### Search over biaxial strain in its plane for a chosen minimum direct gap of ZnCl2 (single layer)

I looked for the biaxial strain in its plane that gives ZnCl2 (single layer) a minimum direct gap of 6.14 eV, allowing 0.01 eV either way. The calculations use HSEsol in VASP. The crystal structures were relaxed beforehand with PBEsol, not with the method used here. The available runs cover -0.75, 0, +0.75 and +1.5 % and nothing in between.

My first calculation is at 0 %. It gives 6.21 eV. The value is too high. With a single run I cannot tell the direction, so I make a second run at −0.75 %, which gives 6.23 eV. The value moved the wrong way, so the next run is at +0.75 %, on the opposite side: 6.17 eV. A linear estimate gives about +1.50 %. The nearest available setting is +1.5 %, and there the value is 6.14 eV. This lies close enough to the target of 6.14 eV, and I stopped after four runs.

The table below gives every run, in the order in which I ran them.

```
strain (%),minimum direct gap (eV)
0,6.21
-0.75,6.23
0.75,6.17
1.5,6.14
```